The target is a band gap of 0.8 eV, within 0.1 eV. The candidates are 15 crystals of space group Amm2 that contain phosphorus. One candidate at a time is calculated with PBE in GPAW. Relaxation of the structures was done separately, with PBEsol.

The mean atomic mass of each candidate is already known. The table lists it.

```
candidate	mean atomic mass (u)
In4AsP3	78.39
Li4Cu4As3P	44.81
Li4SiPCN3	14.09
Sr2Au2BiP	134.86
ZnCd5BiAsP2	97.33
Au4SiPbP4	114.71
Ta2AsP	116.95
AlGa2InP4	50.64
Li4Si2PN3	15.69
Ni2AsP	55.82
Ba2Fe4P3Br3	69.22
Al4As3P	45.46
AlGa3P4	45.01
Li4PC2N3	12.48
AlGa3AsP3	50.50
```

The choice of candidate follows a rule for crystals of space group Amm2 that contain phosphorus. In earlier results, a higher mean atomic mass mostly came with a smaller band gap. The calculation for Li4Cu4As3P comes first. Its band gap is 0.0 eV. The value is too low. The search moves to a lower mean atomic mass. For Li4PC2N3, with 12.48 u, the result is 2.2 eV. The target is lower. Hence Li4Si2PN3 is tried, whose mean atomic mass is higher at 15.69 u. Its value is 0.6 eV. A result that is too low calls for a lower mean atomic mass. The candidate Li4SiPCN3 has 14.09 u. It yields 1.5 eV. The search ends without a match. The results so far and the rule that guided the search place the wanted mean atomic mass between 14.09 u and 15.69 u. No untried candidate has a mean atomic mass in that range. The closest result was that of Li4Si2PN3, at 0.6 eV.